The task is to determine the biaxial strain in the (001) plane that brings the lattice thermal conductivity at 300 K of B2SbAs (P-4m2) to 291.73 W/(m K) ± 1.00 W/(m K), by calculations with PBEsol in VASP. The accessible settings are limited to -2.25, -1.5, -0.75 and 0 %.

The first run, at 0 %, gives 278.02 W/(m K).

A value too low at the extreme setting leaves settings on one side only. Of these, −0.75 % comes next. Its result is 287.32 W/(m K).

The direction was right and the step too short. At −1.5 %, further on, the value is 294.49 W/(m K).

The target of 291.73 W/(m K) falls between the results of the neighbouring settings −1.5 % and −0.75 %. Both results lie outside the tolerance, so no setting is found. Of the two, −1.5 % comes closest, with 294.49 W/(m K). Interpolating linearly gives about −1.21 %.